Search over strain along [0001] under uniaxial stress for a given minimum direct gap of Si3N4 (P6_3/m)

Aim: find the strain along [0001] under uniaxial stress at which the minimum direct gap of Si3N4 (P6_3/m) reaches 4.552 eV, within 0.010 eV. Calculations with PBE in VASP answer this. Before these calculations, the structures had been relaxed with PBEsol. The choice of setting is limited to -1.5, -1, -0.5 and 0 %.

Start at 0 %. The run gives 4.477 eV. The value from the first run is too low. That run used an extreme setting, so only one direction is left. We take −0.5 % next. The result is 4.551 eV. This lies within the tolerance. The search is complete after two runs.